Screening of point defects in crystals that contain selenium for a chosen change in volume per atom

This search covers 9 point defects in crystals that contain selenium. It looks for a change in volume per atom of -0.32 %, within 0.08 %. Each run is a PET-OMat-S+D3(BJ) calculation in UPET 0.3.1 for a single candidate. The distance to the site's neighbours of each candidate is known from earlier calculations. The values are listed below.

```
candidate   crystal structure                      defect  mean distance to neighbours (Å)
Se                     P3_221                     3.7% Te                             2.62
BiSbSe3                   R3m  Sn-doped, cell of 35 atoms                             2.94
Mo4Te3SeS4               P3m1                       25% V                             2.39
BiSb3Te5Se                R3m   N-doped, cell of 40 atoms                             2.17
Zr2Hf3Se10              P-3m1  Sb-doped, cell of 45 atoms                             2.89
ZrHf2Se4S2               P3m1  As-doped, cell of 36 atoms                             2.65
Bi2TeSe2                 R-3m                    12.5% As                             2.87
TiSn3Se5S3               P3m1  Ga-doped, cell of 36 atoms                             2.56
In2SeS                 Pmn2_1                     12.5% N                             2.14
```

Earlier results cover point defects in crystals that contain selenium. Within this group, the change in volume per atom is mostly larger when the distance to the site's neighbours is larger. This trend guides the next choice.

1. First, Sb-doped Zr2Hf3Se10 is tried. Its change in volume per atom is 0.06 %.
2. Too high. The next pick is As-doped ZrHf2Se4S2, whose distance to the site's neighbours is smaller, at 2.65 Å. It gives -0.39 %.

The condition is fulfilled by this crystal. No further candidates are examined.